**Screening crystals that contain zinc for a given mean nearest-neighbour distance**

This section identifies which of 15 crystals that contain zinc reaches a mean nearest-neighbour distance of 2.695 Å to within 0.030 Å. Each candidate is calculated in turn with PBE+D3(BJ) in GPAW 26.7.0.

For each candidate, the mean atomic mass is available in advance, as listed below.

\begin{tabular}{lrr}
\hline
candidate & structure & mean atomic mass (u) \\
\hline
NaZn3 & Cu3Au type & 54.78 \\
ZnHgSbI & P3m1 & 128.66 \\
MgZnCl4 & P2/m & 38.58 \\
KZn2Al2 & I4/mmm & 44.76 \\
Ca2ZnAs2 & I4/mmm & 59.08 \\
ZnHg2SeS2 & I-4m2 & 101.61 \\
ZnCd2SeS2 & P3m1 & 72.22 \\
ZnHgPI & P3m1 & 105.96 \\
Zn3Bi2S2Cl8 & C2/m & 64.12 \\
ZnBeS2 & P3m1 & 34.63 \\
ZnPbTe2 & P-6m2 & 131.94 \\
ZnCdSe2 & P3m1 & 83.93 \\
CaZnAsI & P3m1 & 76.82 \\
MgZnO2 & P3m1 & 30.42 \\
ZnS & P6\_3mc & 48.72 \\
\hline
\end{tabular}

Earlier results for crystals that contain zinc show that those with a higher mean atomic mass mostly have a larger mean nearest-neighbour distance. This guides the choice of candidates. The calculation begins with ZnHg2SeS2 and yields 2.480 Å. This is below the target, so a crystal with a higher mean atomic mass is next: ZnPbTe2, with 131.94 u. It gives 2.782 Å. A straight line through the two most recent results meets the target at a mean atomic mass near 123.20 u. The nearest remaining candidate, ZnHgSbI with 128.66 u, gives 2.721 Å. This crystal meets the target, and no further candidates are examined.